### Matching a wanted electron affinity among films that contain lead

The task: find among 10 films that contain lead one whose electron affinity is 4.384 eV, within 0.030 eV. I worked through the candidates one at a time with PBEsol in Quantum ESPRESSO 7.5.

Here is the band gap of each candidate, as found in earlier calculations.

\begin{tabular}{lrrr}
\hline
candidate & crystal structure & film & band gap (eV) \\
\hline
ZnPbPF(100) & P4/nmm & 4.0 Å & 1.44 \\
CdPb3S4(11-20) & R-3m & 10.2 Å & 0.57 \\
Sn2PbSe2S(10-10) & P-3m1 & 3.6 Å & 0.16 \\
MgPb3S4(10-10) & R-3m & 3.5 Å & 0.18 \\
Cd2SnPb2S5(11-20) & R3m & 6.0 Å & 0.31 \\
YVPb2O6(010) & Amm2 & 9.3 Å & 2.37 \\
Pb6Te3Se2S(010) & C2/m & 13.2 Å & 0.69 \\
Pb2O3(010) & Cmcm & 16.6 Å & 1.12 \\
WPbO4(001) & I4\_1/a & 6.0 Å & 3.47 \\
CdPbSeS(11-20) & R3m & 6.0 Å & 1.40 \\
\hline
\end{tabular}

For films that contain lead, earlier results show a clear tendency: a larger band gap mostly comes with a smaller electron affinity. I let this guide the choice. First up is YVPb2O6(010), with an electron affinity of 3.738 eV. Since the value is too low, I chose Pb6Te3Se2S(010), with a band gap of 0.69 eV, which is smaller. The result is 4.024 eV. The value is too low, so the next candidate has a smaller band gap: Sn2PbSe2S(10-10), at 0.16 eV, giving 4.374 eV. That meets the target of 4.384 eV, so this crystal is the one.